### Crystals that contain silicon: identification of a crystal with a target longitudinal speed of sound

To identify a crystal with a longitudinal speed of sound of 7.508 km/s (tolerance 0.200 km/s) among 11 crystals that contain silicon, candidates were calculated sequentially with PBEsol in Quantum ESPRESSO. For all candidates the mean atomic mass is available in advance:

```
candidate       structure  mean atomic mass (u)
HfSi2GeO8            C222                 36.27
HfPtSi               Pnma                133.89
Co3PdSi4               R3                 49.44
Ca2Si        antifluorite                 36.08
Li4Al4SiGe3         P-43m                 31.81
Si7Ge               P-43m                 33.65
Y2SiGeO7               Cm                 35.50
MgSiO3                R-3                 20.08
V4Co4Si3Ge          P-43m                 49.70
Si3GeO8              Immm                 23.74
ZrSiO4             I4_1/a                 30.55
```

The selection uses a trend from earlier results for crystals that contain silicon: where the mean atomic mass is higher, the longitudinal speed of sound is mostly lower.

For ZrSiO4, the first candidate, the calculated longitudinal speed of sound is 8.662 km/s. Since the value is above the target, V4Co4Si3Ge is chosen next for its higher mean atomic mass of 49.70 u. It yields 7.444 km/s. This meets the target of 7.508 km/s, so the search ends with this crystal after two runs.